# Screening of crystals that contain boron by density

Target for this search: a density of 2.0 g/cm³, within 0.1 g/cm³, among 10 crystals that contain boron. The candidates are calculated one by one with rev-vdW-DF2 in VASP.

The following table gives the known mean atomic mass of each candidate.

| candidate | structure | mean atomic mass (u) |
|---|---|---|
| GaBSbN | Pmm2 | 54.1 |
| B2SbN3 | C2/m | 30.9 |
| GaBAs2 | P-6m2 | 57.6 |
| InBSbAs | R3m | 80.6 |
| BSbAs2 | P3m1 | 70.6 |
| B2O3 | R-3c | 13.9 |
| ScB2N3 | R-3c | 18.1 |
| GaBAs2 | Aem2 | 57.6 |
| In3B3PN5 | P-6m2 | 39.8 |
| AlBP2 | Cmm2 | 24.9 |

Among crystals that contain boron, a higher mean atomic mass has in earlier results mostly gone with a higher density, and the selection is made accordingly.

The search began with GaBAs2 (P-6m2). Its density came out as 4.1 g/cm³. The result exceeds the target. The next candidate is therefore AlBP2, whose mean atomic mass is lower at 24.9 u. Its result was 2.0 g/cm³. This identifies the crystal in question, and no further candidates were examined.